Finding the biaxial strain in the (0001) plane that gives ZnCd5O6 (P-3m1) its target volume per atom

We want the biaxial strain in the (0001) plane at which the volume per atom of ZnCd5O6 (P-3m1) comes to 12.643 Å³, give or take 0.020 Å³, and we are finding it with PBEsol in VASP 6.6.1. For now, the set of settings we can run is limited to 0, +1.5, +3 and +4.5 %.

At 0 %, the starting point, the result is 12.465 Å³.

So far the result is too low. Since stretching a crystal usually gives it more volume, we moved to +3 % next, and that gave 12.803 Å³.

Drawing a straight line through the last two results puts the target near +1.6 %. We ran the closest available setting, +1.5 %, and got 12.639 Å³.

With that inside the tolerance, we can stop. The search used three runs altogether.